Calculations with UPET 0.3.1 at the PET-OMat-S level were carried out candidate by candidate to find which of 14 crystals of space group Pm has a Young's modulus of 409.5 GPa within 6.0 GPa. Table entries below give the volume per atom of each candidate as known from earlier calculations.

```
candidate,volume per atom (Å³)
CrW3CN3,9.969
Fe3NiSb7As,20.087
AlNi2Cu3,11.864
Al4SbAs2N,20.770
Zr3HfSi3Ge,17.895
Co3PtSi3Ge,13.050
Ni6PtIrSi8,12.907
EuGa2Se2S2,25.436
ZrIrMo2Si4,14.997
Co10NiRh5,11.995
HfTi7Si8,15.256
NiPtRu6Si4,13.166
Be2Ge2As3P,19.750
Pd3PtSi3Ge,15.556
```

In earlier results for crystals of space group Pm, crystals with a larger volume per atom mostly had a lower Young's modulus, which guides the selection here. A first calculation for Co10NiRh5 gives 212.3 GPa. The value lies below the target, and the next candidate, CrW3CN3, has a smaller volume per atom of 9.969 Å³. It yields 412.6 GPa. The search therefore ends with this crystal, which is the one that was sought.